Which of 10 crystals that contain tin has a shear modulus of 96.1 GPa, within 3.0 GPa? I calculate the shear modulus with PET-OMat-S in UPET, one candidate at a time. The table gives the mean nearest-neighbour distance of each candidate, taken from earlier calculations.

```
candidate    structure  mean nearest-neighbour distance (Å)
La2ZnAg2Sn          Pc                               2.8560
Li6CoSn2         P-62m                               2.7668
Re3SnC           Pm-3m                               2.2521
Si4GeSnPbC5         Cm                               1.9888
Y2AlSi2Sn         C2/m                               2.7908
Ni3Sn2BiSb          Pm                               2.6170
Si6SnC             R3m                               2.1648
Si5SnPbC5           P3                               1.9986
Cs3RbAu7Sn2        R3m                               3.0030
MgIn2Sn           Cmmm                               3.2268
```

Earlier results for crystals that contain tin show that those with a larger mean nearest-neighbour distance mostly have a smaller value of shear modulus. I use this to choose the next candidate.

1. The first candidate is Y2AlSi2Sn, with a shear modulus of 42.0 GPa.
2. The result is below the target. Next is Si6SnC, with a smaller mean nearest-neighbour distance of 2.1648 Å, which gives 51.2 GPa.
3. Since this falls short, the next candidate should have a smaller mean nearest-neighbour distance. I choose Si4GeSnPbC5, at 1.9888 Å, and get 96.1 GPa.

This crystal meets the target, and I end the search.